For InN (wurtzite), the question is which strain along [1-100] under uniaxial stress gives a volume per atom of 15.786 Å³, within 0.010 Å³. Calculations with PBEsol+D3, run in SIESTA 5.4.2, are used to answer it. Calculations are available only at the following settings: -1.5, 0, +1.5 and +3 %.

At 0 %, the starting point, the result is 15.636 Å³. The value so far is too low. Since stretching a crystal usually gives it more volume, the next setting to try is +1.5 %, which gives 15.710 Å³. From the last two runs, a linear estimate places the target at roughly +3.0 %. The next run is at +3 %, the closest available setting, and yields 15.790 Å³. This meets the target within the tolerance, and the search stops after three runs.